The question was at which thickness of a film with (110) faces the ionisation energy of GaP (zinc blende) reached 5.32 eV, within 0.01 eV. I answered it with calculations using PBE in VASP. I was limited to runs at 3.9, 7.8, 11.7 and 15.6 Å, so no intermediate settings were tried.

The first run, at 3.9 Å, gave 5.59 eV. The result from the first run, made at an end setting, was too high. Because no setting existed past that end, the search could only continue in one direction, and 11.7 Å gave 5.32 eV. That matched the target of 5.32 eV within the tolerance, so I stopped.